The task is to pick, from 11 crystals that contain selenium, a crystal with a minimum direct gap of 1.6 eV within 0.1 eV. We calculate the minimum direct gap with revPBE+D3(BJ) in GPAW, one candidate at a time. Before these calculations, all structures were relaxed with PBE+D3(BJ). We already know the mean atomic mass of every candidate, as the table below shows.

| candidate | structure | mean atomic mass (u) |
|---|---|---|
| BiSbTeSe2 | R3m | 123.26 |
| In2SeS | P3m1 | 85.17 |
| SeS2 | C2 | 47.70 |
| Bi2Sb2Te2SeS3 | Cm | 109.18 |
| Sb2TeSeS | R3m | 96.43 |
| Sb4SeS5 | Cm | 72.63 |
| GaIn3Se3S | P3m1 | 85.39 |
| Ga2In2SeS3 | P3m1 | 68.03 |
| Sn2SeS3 | P3m1 | 68.76 |
| SnSeS | C2/m | 76.58 |
| GeSnSe3S | Cm | 76.72 |

Earlier results help here. Among crystals that contain selenium, those whose mean atomic mass is higher mostly have a minimum direct gap that is smaller, and this guides the choice.

The search opens with Bi2Sb2Te2SeS3, whose minimum direct gap is 0.5 eV. Being below the target, this points to a lower mean atomic mass, so we try SeS2 at 47.70 u. It yields 1.6 eV. It matches the target of 1.6 eV, and the search stops with this crystal.